Strain along [0001] under uniaxial stress as a means of setting the density of VInC2 (P3m1)

The aim here is to find the strain along [0001] under uniaxial stress for which VInC2 (P3m1) has a density of 5.687 g/cm³, within 0.006 g/cm³, using PET-MAD-S 1.6 calculations in UPET. Runs are limited to -2, -1, 0, +1 and +2 %, and no intermediate settings are available.

A first calculation is made at -2 % and gives 5.773 g/cm³. So far the value is too high. It is known that stretching a crystal usually lowers its density. The search therefore moves to -1 %, which gives 5.746 g/cm³. A straight line through the last two runs reaches the target at about +1.2 %. The nearest available setting is +1 %, which gives 5.688 g/cm³. This agrees with the target of 5.687 g/cm³ within the tolerance, and the search ends after three runs.

All runs mentioned in this section appear in the table that follows, arranged in the order of their execution.

```
strain (%),density (g/cm³)
-2,5.773
-1,5.746
1,5.688
```